### Target density of PtSi2 (Pnnm): determination of the share of Pt replaced by Pd

The share of Pt replaced by Pd is sought at which PtSi2 (Pnnm) has a density of 8.712 g/cm³ within 0.200 g/cm³. Each run is a PBEsol calculation in the unnamed plane-wave code. Calculations are available only at 0, 25, 50, 75 and 100 %.

First run: 50 %, with 7.314 g/cm³.

The value is too low. With only one run, the direction is unknown, so 0 % is tried next and gives 8.834 g/cm³. The target 8.712 g/cm³ is met within the tolerance, which ends the search after two runs.